We want to find the share of Sb replaced by Bi at which Li3Sb (Fm-3m) has a lattice parameter b of 4.6212 Å, give or take 0.0060 Å. To get there, we run PET-OMAD-S in UPET. Keep in mind that the choices are 0, 33.3, 66.7 and 100 %. We can't do a run at any other setting.

Our first run is at 0 %, and it comes out at 4.5833 Å. Here the first run already used the outermost setting and landed too low. With only one side left to try, we take 66.7 %, and the result is 4.6600 Å. A linear estimate based on the last two runs says about 33 %. The nearest setting we have is 33.3 %, giving 4.6202 Å. So we're within the tolerance, and that ends the search.

Putting all of those runs in one place, in order, gives the following table.

| share replaced (%) | b (Å) |
|---|---|
| 0 | 4.5833 |
| 66.7 | 4.6600 |
| 33.3 | 4.6202 |